**InS (single layer): mean nearest-neighbour distance as controlled by share of In replaced by Ga**

Using MACE-MPA-0+D3(BJ) in MACE 0.3.16, the share of In replaced by Ga was adjusted from run to run to bring the mean nearest-neighbour distance of InS (single layer) to 2.534 Å, within 0.009 Å. The available settings are limited to 0, 25, 50, 75 and 100 %.

Run 1 is at 25 % and gives 2.471 Å.

As the result falls short of the target and one run cannot indicate the way to go, a further calculation is done at 75 %, with a result of 2.378 Å.

Reversing direction, the next calculation is at 0 %. It gives 2.537 Å.

The value is accepted, being within the tolerance, and the search ends.